Calculations with PET-MAD-S 1.6 in UPET 0.3.1 were used to find the share of Mo replaced by Ta at which Mo (bcc) has a Debye temperature of 423.4 K, within 10.0 K. Runs can be performed at 0, 25, 50, 75 and 100 %, and at no other setting.

A first calculation at 25 % yielded 355.6 K. The value was too low, but one run cannot show the direction. We therefore ran a second calculation at 50 % and obtained 307.4 K.

Reversing the direction, we ran next at 0 %, which gave 419.3 K. This meets the tolerance. In total, the search required three runs.